Finding a crystal with a given band gap among crystals with the zinc-blende structure

This record follows a search through 15 crystals with the zinc-blende structure for a band gap of 1.65 eV, within 0.20 eV. Each candidate is calculated in turn with r2SCAN, using the unnamed plane-wave code. The following table lists the known mean atomic mass of each candidate.

| candidate | mean atomic mass (u) |
|---|---|
| RbBr | 83 |
| YSb | 105 |
| NaI | 75 |
| CoSn | 89 |
| SiC | 20 |
| YbC | 93 |
| TaAs | 128 |
| RuBi | 155 |
| AlP | 29 |
| AlN | 20 |
| SiSe | 54 |
| MgS | 28 |
| MgSe | 52 |
| BiTe | 168 |
| HgTe | 164 |

In earlier results for crystals with the zinc-blende structure, the band gap was mostly smaller when the mean atomic mass was higher. The next candidate is chosen with this in mind.

The search begins with NaI, and the result is 4.42 eV. Since the result exceeds the target, the next choice is RuBi, whose mean atomic mass of 155 u is higher. It yields 0.00 eV. A straight line through the last two results puts the target at a mean atomic mass of about 125 u. Of the remaining candidates, TaAs comes nearest (128 u), and it gives 0.00 eV. The value lies below the target. The next candidate, RbBr, has a lower mean atomic mass of 83 u and yields 4.65 eV. A linear estimate from the last two results points to a mean atomic mass of about 112 u. The closest candidate left is YSb, at 105 u. It gives 1.75 eV. This is the crystal we were looking for, and the search ends here.